Our aim was to tune the share of Ga replaced by Al until the maximum zone-centre vibration frequency of Ga2TeS2 (I4_1md) came within 5 cm⁻¹ of 477 cm⁻¹. All runs were done in the unnamed code with r2SCAN. The runs were limited to 0, 25, 50, 75 and 100 %, so no other settings were available to us.

At 25 %, the result is 439 cm⁻¹. That falls short of the target. To find out which direction helps, we made a second run at 75 % and got 465 cm⁻¹. The linear estimate from the last two runs is about 98 %. We used 100 %, the nearest available setting, which gives 479 cm⁻¹. We stopped here, since this result is within the tolerance. In total the search took three runs.